# Finding the biaxial strain in the (001) plane that gives KLaSn2O6 (P4/mmm) a chosen minimum direct gap

My aim was to find the biaxial strain in the (001) plane for which the minimum direct gap of KLaSn2O6 (P4/mmm) comes to 1.187 eV with an accuracy of 0.020 eV. I did this with LDA in CP2K 2026.2. The atomic positions and cell shapes come from a relaxation that I had done before with r2SCAN. Runs were possible only at 0, +1, +2 and +3 %, so I had to choose from these values.

I began with a run at +2 %, which gave 1.336 eV. Since the result was too high and a single run did not show the direction, I ran a second calculation at 0 %, which gave 1.617 eV. I drew a straight line through my last two results, which crosses the target near +3.1 %. The nearest setting available was +3 %, giving 1.200 eV. Because this result is within the tolerance of the target, I did not need any further runs.